Among 13 crystals that contain aluminium, we look for a band gap of 1.1 eV, give or take 0.1 eV. The candidates are calculated one after another using PBEsol in VASP. We took structures that had already been relaxed with PBE. The candidates and their mean atomic mass, which is known in advance, are as follows.

```
candidate,mean atomic mass (u)
Sc2AlBiO6 (R3),42.2
LiZr2AlO6 (Pmm2),31.2
AlInO3 (R-3c),38.0
Al2GaInN4 (Pm),36.8
K4Na2Al2As3P (Cm),42.7
AlNi2Cu (P3m1),52.0
Al4CuPd (P4/mmm),46.3
YAl2InN4 (P3m1),39.2
Al2GaPd2Pt (Cmmm),88.6
AlRu (CsCl type),64.0
LaSc2AlO6 (P3m1),35.2
AlIn4P5 (R3m),64.1
Al2NiAg (P2/m),55.1
```

Earlier results for crystals that contain aluminium show that those with a higher mean atomic mass mostly have a smaller band gap. We use this to guide the choice.

1. For Al4CuPd, the first candidate, we obtain 0.0 eV.
2. We need to go up, so we try a lower mean atomic mass: LiZr2AlO6 at 31.2 u, which gives 2.2 eV.
3. A linear estimate from the last two results points to a mean atomic mass near 38.8 u. Among those left, YAl2InN4 is closest with 39.2 u, and its result is 1.4 eV.
4. Drawing a straight line through the two latest results suggests a mean atomic mass of about 42.2 u. The closest remaining candidate is Sc2AlBiO6 (42.2 u), which gives 2.7 eV.
5. Against expectation, Sc2AlBiO6 ends up further from the target. The mean atomic mass is only part of the picture, and the search continues. We need to come down, so we try a higher mean atomic mass: K4Na2Al2As3P at 42.7 u, which gives 1.1 eV.

With this result within the tolerance, we have found our crystal after five runs in total.